## Search of crystals that contain terbium for a wanted volume per atom

The question is which of 12 crystals that contain terbium has a volume per atom of 13.2 Å³, within 0.2 Å³. The volume per atom is calculated with PBE in VASP, one candidate at a time. Below is the mean atomic mass of each candidate, which is known in advance.

```
candidate     structure  mean atomic mass (u)
Tb2Ga9Co3          Cmcm                    80
Tb2Mn3Ni9As7        P-6                    73
TbFe11Re           Imm2                    74
TbFe8NiSi2     I4_1/amd                    60
PrTb2Co2Ge3        Cmcm                    99
TbGaCo4          P6/mmm                    77
Tb3Ga2Ni6         Im-3m                    88
NdTb2Mn11B4      P6/mmm                    62
TbFe4C4        P4_2/nmc                    48
TbFe3Ni6P5     P6_3/mmc                    56
Tb3Co6Sn5          Immm                   102
TbFe4Si2         Pmn2_1                    63
```

The choice is guided by a trend seen in earlier results for crystals that contain terbium: a higher mean atomic mass mostly goes with a larger volume per atom.

1. First up is Tb2Ga9Co3, which gives 15.9 Å³.
2. To bring the value down, TbFe4Si2 is next, as its mean atomic mass is lower (63 u). The result is 13.6 Å³.
3. Drawing a straight line through the last two points, the target sits near a mean atomic mass of 60 u. The closest remaining candidate is TbFe8NiSi2 at 60 u, which gives 12.8 Å³.
4. To bring the value up, NdTb2Mn11B4 is next, as its mean atomic mass is higher (62 u). The result is 13.2 Å³.

With that, the search is over, since this crystal meets the target within tolerance.